### Selection of crystals of two elements by cohesive energy

The task is to identify which of 9 crystals of two elements has a cohesive energy of 4.73 eV/atom, within 0.08 eV/atom. The cohesive energy is calculated for one candidate at a time with Hartree-Fock in VASP 6.6.1. The calculations were performed on structures that had been relaxed beforehand with r2SCAN.

The mean atomic mass of each candidate is already known and is listed below.

```
candidate    structure  mean atomic mass (u)
AlN                R3m                  20.5
BAs           wurtzite                  42.9
CaF2            rutile                  26.0
BP         zinc blende                  20.9
SiN               Pnnm                  21.0
BSb           wurtzite                  66.3
InP        zinc blende                  72.9
BP            wurtzite                  20.9
BeO           wurtzite                  12.5
```

For crystals of two elements, earlier results indicate that the cohesive energy is mostly lower where the mean atomic mass is higher. This trend is used to select the next candidate. The initial candidate is AlN, which gives 3.85 eV/atom. To raise the result, the next crystal has a lower mean atomic mass: BeO, at 12.5 u. Its calculation gives 4.72 eV/atom. The search is therefore complete, with this crystal as the result after two runs.